Screening films with (0001) faces for a chosen work function

Runs with PBE in GPAW are used to find a crystal with a work function of 4.86 eV, within 0.06 eV. There are 12 films with (0001) faces to choose from, and they are calculated one at a time.

For each candidate, the mean nearest-neighbour distance is already known from previous calculations. The table collects these values.

| candidate | crystal structure | film | mean nearest-neighbour distance (Å) |
|---|---|---|---|
| Ir(0001) | hcp | 6.7 Å | 2.70 |
| GaRu3(0001) | P6_3/mmc | 6.5 Å | 2.63 |
| Cu2AgAu(0001) | – | 7 Å, Cu at the surface | 2.73 |
| LuY(0001) | – | 11 Å, Y at the surface | 3.43 |
| Te(0001) | P3_221 | 15.9 Å | 2.85 |
| Zn(0001) | – | 7 Å, Zn at the surface | 2.63 |
| VSi2(0001) | P6_422 | 6.4 Å | 2.50 |
| Cd(0001) | hcp | 7.9 Å | 3.02 |
| Pt2Si3(0001) | P6_3/mmc | 18.2 Å | 2.46 |
| Sn2Pb3(0001) | – | 15 Å, Sn at the surface | 3.38 |
| Cu(0001) | hcp | 14.9 Å | 2.57 |
| Rb(0001) | – | 8 Å, Rb at the surface | 4.67 |

Within films with (0001) faces, the work function is mostly smaller where the mean nearest-neighbour distance is larger. This rule from earlier results directs the search. GaRu3(0001) is calculated first. It gives 4.74 eV. The result is too low. So the search turns to a smaller mean nearest-neighbour distance. The choice is Cu(0001), at 2.57 Å. Its result is 4.83 eV. The tolerance is met. The search ends after two runs.